**Tuning the lattice parameter c of Si7Ge3Sn4 (R3m) by pressure**

The question for Si7Ge3Sn4 (R3m) is which pressure puts its lattice parameter c at 71.7931 Å, allowing 0.0500 Å either way. We find out with GFN1-xTB calculations in tblite. Calculations were possible only at 0, 1.5, 3 and 4.5 GPa.

Starting with 0 GPa, we get 72.1411 Å.
The value so far is too high. Since pressure usually shortens the lattice parameters, the next setting should lie on the side that corrects this, so we try 1.5 GPa, which gives 71.7798 Å.
Since the result now agrees with the target within the tolerance, no further runs are needed.